The task is to find which of 11 films with (010) faces has a net spin moment per atom of 2.21 μB, within 0.07 μB. The net spin moment per atom is calculated one candidate at a time with LDA in SIESTA. Before these calculations, the structures were relaxed with PBEsol, which is a different method from the one used for the values here.

From earlier calculations, the density of states near the Fermi level of each candidate is already known:

| candidate | crystal structure | film | DOS within 0.2 eV of the Fermi level (states/eV per atom) |
|---|---|---|---|
| MnCoSi(010) | Pnma | 3.6 Å | 0.883 |
| Zr2VN3(010) | Immm | 8.9 Å | 0.537 |
| FeTe2(010) | – | 9 Å, Te at the surface | 1.028 |
| NbMnP(010) | Pnma | 5.4 Å | 1.052 |
| Fe3CoNiPd(010) | Amm2 | 7.3 Å | 1.065 |
| CrSb2(010) | Pnnm | 13.5 Å | 0.814 |
| NbMn(010) | Cmmm | 6.7 Å | 1.254 |
| Fe3Te4S2(010) | – | 9 Å, S at the surface | 0.687 |
| TiVO4(010) | Cmmm | 6.5 Å | 0.332 |
| Co3PdPt2O6(010) | C2/m | 12.7 Å | 0.465 |
| FeCo(010) | Cmme | 5.9 Å | 1.089 |

Earlier results for films with (010) faces show that those with a higher density of states near the Fermi level mostly have a larger net spin moment per atom. That gives a sensible way to choose which candidate to try.

For the first run I took CrSb2(010), and the result is 0.91 μB.

This is less than the target, which points toward a higher density of states near the Fermi level. FeCo(010), with 1.089 states/eV per atom, gives 2.17 μB.

This is close enough to the target of 2.21 μB, so the search ends here, after two runs.